Let us find, among 9 crystals with the zinc-blende structure, one whose volume per atom is 25.372 Å³ within 0.600 Å³. We calculate the candidates one by one with OFR2 in VASP 6.6.1.

The table below gives the mean atomic mass of each candidate, which is known beforehand.

| candidate | mean atomic mass (u) |
|---|---|
| BeTe | 68 |
| InSb | 118 |
| MgTe | 76 |
| BiTe | 168 |
| CdTe | 120 |
| AlP | 29 |
| CdSe | 96 |
| SiC | 20 |
| SiGe | 50 |

Earlier results for crystals with the zinc-blende structure show that those with a higher mean atomic mass mostly have a larger volume per atom. We use this to guide the choice. We start with InSb, which gives 34.378 Å³. Since the result exceeds the target, the next candidate has a lower mean atomic mass. This is MgTe (76 u), which gives 32.879 Å³. Too high a result points to a lower mean atomic mass, and SiGe, at 50 u, is calculated next, yielding 21.117 Å³. Using a linear estimate through the last two points, we aim for a mean atomic mass of about 59 u. That leads us to BeTe, with 68 u, and the result is 22.360 Å³. The search ends without finding a suitable crystal. By our rule and the values computed so far, the mean atomic mass should lie between 68 u and 76 u, yet none of the remaining candidates falls there. The closest result was for BeTe, which gave 22.360 Å³.